Finding a match for a specified maximum atomic spin moment among crystals that contain tin

The goal was to identify which of 8 crystals that contain tin has a maximum atomic spin moment of 1.76 μB to within 0.20 μB. For this purpose, the maximum atomic spin moment was calculated with AM05 in SIESTA 5.4.2, one candidate after another. Prior to these calculations, the crystal structures were relaxed with r2SCAN.

The candidates and their density of states near the Fermi level, taken from earlier calculations, are summarised in the following table.

\begin{tabular}{lrr}
\hline
candidate & structure & DOS within 0.2 eV of the Fermi level (states/eV per atom) \\
\hline
MnPt2Sn & Heusler & 0.50 \\
InNi3Pd3Sn & Pmm2 & 1.19 \\
Co3Au3Sn2 & R-3m & 1.00 \\
InNi3Cu3Sn & Pmm2 & 0.80 \\
MnPd2Sn & Heusler & 0.45 \\
InNi3Au3Sn & Pmm2 & 0.86 \\
MnAu2Sn & Heusler & 0.30 \\
MnAg2Sn & Heusler & 0.33 \\
\hline
\end{tabular}

For crystals that contain tin, a higher density of states near the Fermi level has mostly been found alongside a smaller maximum atomic spin moment in earlier results, which informed the order in which candidates were examined.

We began with InNi3Pd3Sn, for which the calculation yields 0.70 μB.

As the value lies below the target, the search continued with Co3Au3Sn2, which has a lower density of states near the Fermi level of 1.00 states/eV per atom and gives 1.69 μB.

This candidate is accordingly the crystal in question, which brought the search to an end.